Matching a set bulk modulus within crystals of space group Amm2 that contain nitrogen

Among 13 crystals of space group Amm2 that contain nitrogen, one with a bulk modulus within 10.0 GPa of 337.9 GPa is sought. Calculations with MACE-MPA-0 in MACE 0.3.16 are run for one candidate at a time. Listed below is the mean nearest-neighbour distance of the candidates, as found in earlier calculations.

| candidate | mean nearest-neighbour distance (Å) |
|---|---|
| Zr3VCN3 | 2.2069 |
| Ta3W2N5 | 2.1904 |
| SrCa3Zn2N4 | 2.0865 |
| Al3BP3N | 1.9776 |
| Ti4V4CN7 | 2.0565 |
| TaW2N3 | 2.1768 |
| Ta6CN5 | 2.0679 |
| Al2Ga2PN3 | 1.9910 |
| TaNb4N5 | 2.2260 |
| Nb3CN2 | 2.0964 |
| Hf2Ta3N5 | 2.2374 |
| Ta2Nb3C2N3 | 2.2374 |
| TiTaN2 | 2.1795 |

Guided by earlier results for crystals of space group Amm2 that contain nitrogen, the search assumes that a larger mean nearest-neighbour distance mostly means a higher bulk modulus. For Zr3VCN3, the first candidate, the result is 226.9 GPa. That is too low, so a crystal with a larger mean nearest-neighbour distance comes next: Hf2Ta3N5, with 2.2374 Å. It gives 340.4 GPa. The search ends here, since this crystal meets the target of 337.9 GPa.